# Matching the density of BaSr3O4 (Pm-3m) to a target by changing the biaxial strain in the (001) plane

We search for the biaxial strain in the (001) plane that brings the density of BaSr3O4 (Pm-3m) to 5.43 g/cm³ ± 0.01 g/cm³. All runs use HSE06 in the unnamed code. Calculations can be done at -2, -1, 0, +1 and +2 % only.

At +2 %, the first run gives 5.14 g/cm³. The current result is too low. It is known that stretching a crystal usually lowers its density. This points to +1 %, which gives 5.21 g/cm³.

Drawing a straight line through the last two results gives about -2.1 %. At -2 %, the nearest setting, the result is 5.43 g/cm³. The result meets the target of 5.43 g/cm³ within the tolerance. The search ends after three runs.